Screening point defects in crystals that contain gallium by change in volume per atom

The goal is a change in volume per atom of 0.503 %, within 0.100 %. There are 12 point defects in crystals that contain gallium to choose from, and each is calculated with GFN1-xTB in tblite only when needed. For each candidate, the distance to the site's neighbours was obtained in earlier calculations. The values are collected here.

```
candidate    crystal structure                                                               defect  mean distance to neighbours (Å)
Ga5InP6                   P3m1                                                               20% Zn                            2.539
Ga5InAs3P3                  Pm                                            S-doped, cell of 24 atoms                            2.542
AlGa2As2P                   Pm                                           Mg-doped, cell of 24 atoms                            2.502
AlGaIn2P4                P-4m2                                                               25% Sn                            2.591
GaIn5P6                   P3m1                                                             6.67% Sn                            2.521
Ga2In3As5                I-4m2                                                               20% Te                            2.880
Ga4As3P                  P-43m                                            S-doped, cell of 32 atoms                            2.525
GaAlAs2                     Cm                                           Hg-doped, cell of 24 atoms                            2.662
Al2Ga4As3P3                 Pm                                           Se-doped, cell of 24 atoms                            2.545
GaP                        R3m  Zn-doped, +1.6% biaxial strain in the (111) plane, cell of 32 atoms                            2.505
Al2GaInP4                  R3m                                           Pb-doped, cell of 32 atoms                            2.657
Al5GaAs6                  Pmm2                                           Se-doped, cell of 48 atoms                            2.537
```

For point defects in crystals that contain gallium, the distance to the site's neighbours and the change in volume per atom mostly rise together in earlier results, with a larger distance to the site's neighbours going with a larger change in volume per atom. The choice below follows this. Starting with Pb-doped Al2GaInP4, the result is 2.571 %. Too high. A smaller distance to the site's neighbours is needed, so Se-doped Al2Ga4As3P3 (2.545 Å) is next, giving 3.103 %. The result for Se-doped Al2Ga4As3P3 moved away from the target, against the rule of thumb, so distance to the site's neighbours is not all that counts. The search goes on. With the value above the target, Mg-doped AlGa2As2P is chosen for its smaller distance to the site's neighbours of 2.502 Å. It yields 0.459 %. Here the search ends, since this is the crystal we wanted.